A screen of crystals of three elements for a given Young's modulus

Target: a Young's modulus of 66.5 GPa ± 5.0 GPa, sought among 11 crystals of three elements. Each candidate is a separate PBE calculation in VASP. The table below lists the volume per atom of each candidate, taken from earlier calculations.

\begin{tabular}{lrr}
\hline
candidate & structure & volume per atom (Å³) \\
\hline
Ca3AsN & Pm-3m & 21.7 \\
ZnHg2Te3 & Imm2 & 34.2 \\
NaAg3Cl4 & P-43m & 28.3 \\
TaCdO3 & cubic perovskite & 13.1 \\
CsNaF2 & P4/mmm & 22.9 \\
Ba2Ta2O7 & Fd-3m & 15.0 \\
CdFeCo2 & Heusler & 13.3 \\
Lu2CdS4 & spinel & 24.5 \\
ZnCdO2 & Pmc2\_1 & 14.6 \\
MgCdS2 & R3m & 24.6 \\
In3NiAg & P3m1 & 20.7 \\
\hline
\end{tabular}

The choice was guided by earlier results for crystals of three elements: where the volume per atom is larger, the Young's modulus is mostly lower.

First candidate: MgCdS2, 49.6 GPa. As the result falls short of the target, the next candidate has a smaller volume per atom. CsNaF2 (22.9 Å³) yields 32.8 GPa. The rule of thumb fails for CsNaF2: its result is further from the target than before. Volume per atom therefore cannot be the only factor, and the search continues. To bring the value up, a candidate with a smaller volume per atom is needed. In3NiAg, whose volume per atom is 20.7 Å³, gives 70.7 GPa. This crystal meets the target within the tolerance, and the search finished after three runs.